Which strain along [001] under uniaxial stress gives ZnCdSnO4 (Pmma) the wanted band gap

The goal is the strain along [001] under uniaxial stress that brings the band gap of ZnCdSnO4 (Pmma) to 0.31 eV, with a tolerance of 0.01 eV. The runs use PBEsol in SIESTA. The search is limited to the settings -1.5, 0, +1.5 and +3 %.

A first run at 0 % returns 0.39 eV. The value lies above the target. A single run gives no direction, so we try +1.5 % next and obtain 0.31 eV. The result matches the target of 0.31 eV within the tolerance, and the search stops after two runs.